For Ga3In4AsP6 (Cm), the goal is a minimum direct gap of 0.69 eV, with a tolerance of 0.01 eV. The setting to vary is the shear strain between [010] and [100], and each run is a PBEsol calculation in the unnamed plane-wave code. The available runs cover 0, +1.12, +2.25 and +3.38 % and nothing in between.

Starting from 0 %, the calculation gives 0.73 eV.

An extreme setting was tried first, and the result was too high. The settings on the far side of it do not exist, so the search turns to +1.12 %. This run gives 0.72 eV.

The result is closer, but not yet at the target, so we continue to +2.25 % and get 0.69 eV.

The value meets the target of 0.69 eV within the tolerance. The search is complete after three runs.